To pin down the share of Na replaced by K at which NaF (rock salt) had a mean nearest-neighbour distance of 2.34 Å, within 0.02 Å, a series of optB88-vdW runs was made in SIESTA 5.4.2. Only a fixed set of settings was available for the simulations: 0, 25, 50, 75 and 100 %.

The first run, at 100 %, gave 2.67 Å. An extreme setting opened the search and produced a value above the target. The next step therefore went the only way left, to 50 %, where the result was 2.54 Å. Since the last step had not gone far enough, a run at 0 % followed. It gave 2.33 Å. This matched 2.34 Å closely enough, and the search was complete.